Matching a specified band gap among crystals of space group C2 that contain oxygen

Objective: identify which of 8 crystals of space group C2 that contain oxygen has a band gap of 2.9 eV, within 0.1 eV. The band gap is calculated for one candidate at a time with TPSS in VASP 6.6.1. The crystal structures were relaxed beforehand with PBEsol.

Known values of mean atomic mass for all candidates:

| candidate | mean atomic mass (u) |
|---|---|
| Ti2SnO6 | 34.5 |
| Hf3GeO8 | 61.3 |
| Ge2SnO6 | 40.0 |
| Si3GeO8 | 23.7 |
| Ti3GeO8 | 28.7 |
| AlGaP2O8 | 23.9 |
| Si2GeSnO8 | 31.3 |
| Ta2FeCuO7 | 53.9 |

Earlier results for crystals of space group C2 that contain oxygen show that those with a higher mean atomic mass mostly have a smaller band gap. This guides the choice of candidates.

1. For Ta2FeCuO7, the first crystal calculated, the band gap comes out as 0.0 eV.
2. To raise the result, Si2GeSnO8 is chosen, whose mean atomic mass is lower (31.3 u). Its value is 3.7 eV.
3. The two most recent results, on a straight line, reach the target at a mean atomic mass of approximately 36.2 u. Calculated next: Ti2SnO6 (34.5 u), with 3.8 eV.
4. For Ti2SnO6, the deviation from the target increased, against the expected tendency. This shows that mean atomic mass is not the only factor. The search proceeds. Since the value exceeds the target, the search moves to a higher mean atomic mass. Ge2SnO6, at 40.0 u, gives 2.8 eV.

This crystal is the one sought, and the search ends.